### The biaxial strain in the (001) plane at which TaWMo2 (P2/m) reaches a target density

For TaWMo2 (P2/m), we search for the biaxial strain in the (001) plane that brings the density to 13.94 g/cm³. A result within 0.03 g/cm³ counts as a match. The method is PBE, and the program is VASP. The runs are limited to -2, -1, 0, +1 and +2 %.

The first result, at 0 %, is 14.08 g/cm³. The result was too high, so the setting had to change. From physics, stretching a crystal usually lowers its density. This points to +2 %, which gave 13.77 g/cm³.

The last two runs give a linear estimate of about +0.9 %. The nearest available setting is +1 %. It gives 13.93 g/cm³. This is within the tolerance of the target, so the search ends.